Using CP2K 2026.2 with PBE, we search for the pressure at which LaIrGe3 (I4mm) has a lattice parameter a of 4.4453 Å, to within 0.0040 Å. Runs can be done at 0, 2, 4 and 6 GPa, but not at any setting in between or beyond.

A first calculation at 0 GPa yields 4.5021 Å.
Physics helps here: pressure usually shortens the lattice parameters. As the current value is too high, we move to 4 GPa. The result is 4.4475 Å.
That meets the target of 4.4453 Å. The search is complete after two runs.